### Maximum zone-centre phonon frequency without LO shift of TaNb2VN4 (Pmm2) as a function of pressure

Target: a maximum zone-centre phonon frequency without LO shift of 682.95 cm⁻¹ (tolerance 2.00 cm⁻¹) for TaNb2VN4 (Pmm2), adjusted through the pressure. Method: r2SCAN, VASP. The computed settings are restricted to 0, 3, 6 and 9 GPa.

The first run, at 0 GPa, gives 660.21 cm⁻¹. An end setting was used first and its value is too low. Only one side is left to search, and 6 GPa comes next, with 678.51 cm⁻¹. The target has not yet been reached in this direction. A run further on, at 9 GPa, gives 687.65 cm⁻¹. The results at the neighbouring settings 6 GPa and 9 GPa enclose the target of 682.95 cm⁻¹, and both miss it by more than the tolerance. The closest value, 678.51 cm⁻¹, belongs to 6 GPa. Linear interpolation places the target near 7.5 GPa.